**Selection among films with (010) faces that contain sulfur by minimum direct gap**

We sought, among 12 films with (010) faces that contain sulfur, one with a minimum direct gap of 2.038 eV, within 0.080 eV. The minimum direct gap was calculated for one candidate at a time, using PBEsol in Quantum ESPRESSO 7.5. Values of the mean nearest-neighbour distance from earlier calculations are available for all candidates and are collected in the table below.

\begin{tabular}{lrrr}
\hline
candidate & crystal structure & film & mean nearest-neighbour distance (Å) \\
\hline
Sn2TeS(010) & Cm & 8.5 Å & 2.723 \\
HfSnS4(010) & Pc & 18.9 Å & 2.508 \\
Pb2TeS(010) & C2/m & 11.0 Å & 2.891 \\
SrSO3(010) & P2\_1/m & 10.5 Å & 1.734 \\
La2S2O(010) & Pnma & 6.1 Å & 2.485 \\
ZrTiS4(010) & P2\_1/m & 7.3 Å & 2.315 \\
ZnSiS3(010) & Cc & 16.7 Å & 2.124 \\
Pb5SeS4(010) & Immm & 5.9 Å & 2.689 \\
ZnCd2SeS2(010) & Imm2 & 18.2 Å & 2.400 \\
PbSO3(010) & P2\_1/m & 8.0 Å & 1.736 \\
V2SO4(010) & – & 12 Å, S at the surface & 1.742 \\
MgCd3Se2S2(010) & Cm & 6.3 Å & 2.481 \\
\hline
\end{tabular}

Earlier results for films with (010) faces that contain sulfur show that those with a larger mean nearest-neighbour distance mostly have a smaller minimum direct gap, and this trend guided the choice of candidates. The first candidate, Pb5SeS4(010), gives a minimum direct gap of 1.373 eV. With the value below the target, we turned to ZnCd2SeS2(010), whose mean nearest-neighbour distance is smaller at 2.400 Å, giving 1.255 eV. This step, to ZnCd2SeS2(010), went against the rule of thumb, indicating that the mean nearest-neighbour distance alone does not decide. The search was continued. Being too low, the value calls for a smaller mean nearest-neighbour distance. For ZnSiS3(010), with 2.124 Å, the result is 2.017 eV. With this result within the tolerance, the crystal meets the target of 2.038 eV, and no further candidates were examined.